**Adjustment of strain along [110] under uniaxial stress to reach the required uniaxial stress of LiAg7 (Fm-3m)**

Target: a uniaxial stress of -0.9 GPa for LiAg7 (Fm-3m), tolerance 0.2 GPa. Variable: strain along [110] under uniaxial stress. Calculations: PET-OMAD-S in UPET. Only the settings -1.6, -0.8, +0.8 and +1.6 % can be run.

Starting at -1.6 %, the calculation gives -1.9 GPa.

Status: too low. Because more stretching needs more tensile stress, the search moves to -0.8 %, which yields -0.9 GPa. This satisfies the tolerance, so no further runs are needed. Total: two runs.